Which thickness of a film with (110) faces gives AlP (zinc blende) a band gap of 1.093 eV, within 0.020 eV? Runs with PBE in VASP 6.6.1 settle it. Only 5.8, 9.7, 13.6 and 17.5 Å are available as settings for the runs.

We start at 17.5 Å and obtain 1.186 eV. The first run used an end setting of the range and its result was too high, so only settings on one side remain. The next is 9.7 Å, which gives 1.048 eV. The target falls between the values at 9.7 Å and 17.5 Å. The run at 13.6 Å, between the two, gives 1.088 eV. The target is met at 13.6 Å, with 1.088 eV, after three runs in total.